## Finding the share of Zn replaced by Mg that gives Zn3Hg2Te3S2 (Cm) a target lattice parameter a

For Zn3Hg2Te3S2 (Cm), we look for the share of Zn replaced by Mg at which the lattice parameter a comes to 7.42 Å within 0.01 Å. All runs use SevenNet-l3i5+D3(BJ) and are done in SevenNet. Runs can be done at 0, 33.3, 50, 83.3 and 100 %, but not at any setting in between or beyond.

The search begins at 0 %, with a result of 7.36 Å.

Starting at one end of the range gave a value below what we want. From here the search can only go one way, so we try 50 %. The result is 7.47 Å.

A linear estimate from the last two runs points to about 27 %. We use 33.3 %, the nearest setting we can run, and obtain 7.42 Å.

That meets the target of 7.42 Å. The search is complete after three runs.